The aim here is to find the strain along [11-20] under uniaxial stress at which SrLi2HfGe2 (P-62m) attains a mean nearest-neighbour distance of 2.7400 Å, to within 0.0010 Å. The answer comes from calculations with PBE, run in GPAW 26.7.0. Calculations are available only at the following settings: -3.6, -2.4, -1.2 and 0 %.

An initial run is made at 0 %, and it gives 2.7665 Å. It is well established that stretching a crystal usually moves its atoms apart. As the current result was too high, the setting -1.2 % was the sensible next choice, and it returned 2.7569 Å. A linear estimate from the two most recent results points to roughly -3.3 %. The closest setting that can be used is -3.6 %, and it yields 2.7397 Å. With this result inside the tolerance, the search is complete after three runs.